The question was which of 12 crystals that contain titanium had a degree of spin polarisation near the Fermi level of 82.5 %, within 3.0 %. It was answered by LDA calculations in VASP 6.6.1, one candidate after another.

Values of the mean nearest-neighbour distance were available from earlier calculations for all candidates. They are collected in the table below.

```
candidate	structure	mean nearest-neighbour distance (Å)
Sr2TiMnSe6	Fm-3m	2.60
Sr2TiMnS6	Fm-3m	2.46
TiCrPb2O6	P4/mmm	2.06
TiMn2AuO4	Pmmm	2.02
KTiSeS	Pmm2	2.50
TiFeNiRe	P4mm	2.47
TiClF	P6_3/mmc	2.07
HfTi2CrN4	P2/m	2.09
TiFeCoRe	P4mm	2.45
TiFeO3	R3c	1.91
ScTiO3	R3c	1.98
TiVO4	I-4m2	1.90
```

In earlier results for crystals that contain titanium, those with a larger mean nearest-neighbour distance mostly had a lower degree of spin polarisation near the Fermi level, and this trend guided the search.

First, ScTiO3 was calculated, giving 3.7 %.

To raise the value, a smaller mean nearest-neighbour distance was needed. TiVO4, with a mean nearest-neighbour distance of 1.90 Å, came next and gave 81.0 %.

This crystal met the target of 82.5 % and was therefore the one sought.